## Locating the pressure that yields the required mean nearest-neighbour distance in BaSrFeBiO6 (F-43m)

To find the pressure giving BaSrFeBiO6 (F-43m) a mean nearest-neighbour distance of 2.077 Å (tolerance 0.002 Å), a series of PBEsol calculations was carried out in the unnamed plane-wave code. Calculations are available only at 0, 2, 4, 6 and 8 GPa.

A first run at 0 GPa yields 2.108 Å.
At this stage the result is too high. It is known that pressure usually brings the atoms closer together, so the search moved to 4 GPa, which gave 2.091 Å.
The last two runs, joined by a straight line, reach the target at approximately 7.3 GPa. The next run is therefore at 8 GPa, which gives 2.077 Å.
This lies within the tolerance, so the search ends here.